**Finding a crystal with a chosen Debye temperature among crystals of space group P-6m2**

The aim is to find which of 15 crystals of space group P-6m2 has a Debye temperature of 403.23 K, to within 7.00 K. The Debye temperature is calculated with EAM in LAMMPS, one candidate at a time.

Previous calculations give the volume per atom for each of the candidates. These values are set out in the table that follows.

```
candidate  volume per atom (Å³)
Cu7Au                    12.588
Co5Cu3                   11.437
AlCo2Ag                  14.043
Ag3Pd                    16.489
Co3Cu                    11.290
CoNiPd2                  13.230
Co3Ag                    12.784
MgAl7                    17.463
CoNiPd                   12.577
CoCu3                    11.753
NiAg3                    15.898
Co2NiCu                  11.266
TiCo2Ag                  14.378
Au3Pd                    16.474
Fe2Pd                    12.915
```

Earlier results for crystals of space group P-6m2 show that those with a larger volume per atom mostly have a lower Debye temperature. This trend, which holds for crystals of space group P-6m2, guides the choice of candidates.

For Co5Cu3, the first candidate, the Debye temperature comes out at 379.48 K. The value is too low. A crystal with a smaller volume per atom is taken next, Co2NiCu (11.266 Å³), and gives 405.79 K. Being within the tolerance, this crystal satisfies the search, and no further candidates are examined.